The task is set for Rb2CuSbCl6 (P-3m1). At which pressure does its change in volume per atom come to −15.51 %, within 0.50 %? Calculations with PBEsol in Quantum ESPRESSO 7.5 are used to answer this. The runs are limited to 1.5, 3, 4.5 and 6 GPa.

A first run at 4.5 GPa gives −14.21 %.

This is too high. From one run, the direction is not known. So a second run is made at 3 GPa. It gives −10.93 %.

The direction was wrong. A run on the other side, at 6 GPa, gives −16.88 %.

No setting meets the tolerance. The target of −15.51 % lies between the results of 4.5 GPa and 6 GPa, which are neighbours among the available settings. Neither result is close enough. The nearest is obtained with 4.5 GPa, at −14.21 %. A straight line between the two results reaches the target at about 5.2 GPa.